The task: among 13 films that contain tungsten, find one with a surface energy of 1.31 J/m², give or take 0.10 J/m². Each candidate is calculated separately with PBEsol, using the unnamed plane-wave code. Here is the mean nearest-neighbour distance of each candidate, taken from earlier calculations.

```
candidate	crystal structure	film	mean nearest-neighbour distance (Å)
TaWC(11-20)	P3m1	7.7 Å	2.0891
WMo2(010)	C2/m	6.6 Å	2.6519
W5Mo2(100)	Fmmm	4.7 Å	2.5428
WO2(110)	P4_2/mnm	7.0 Å	1.9380
W2B(101)	I4/mcm	7.2 Å	2.2849
Nb2W(001)	I4/mmm	19.4 Å	2.7491
V4W3(101)	I4/mmm	9.1 Å	2.5297
TaNbVWO8(100)	Imm2	10.0 Å	1.9020
NbWO4(010)	Cmmm	7.0 Å	1.9459
WSiO4(100)	Cmmm	12.7 Å	1.8176
WMo2Si6(001)	C222	19.7 Å	2.5192
WN(11-20)	WC type	9.9 Å	2.1340
Zr2WSi2(100)	P4/mbm	6.7 Å	2.5773
```

Among films that contain tungsten, a larger mean nearest-neighbour distance has mostly gone with a higher surface energy in earlier results, which tells us where to look. As a first try we take WO2(110). The calculated surface energy is 1.62 J/m². That's above the target. Next is WSiO4(100), whose mean nearest-neighbour distance is smaller at 1.8176 Å, and it gives 1.38 J/m². This crystal meets the target, and we have found it after two runs.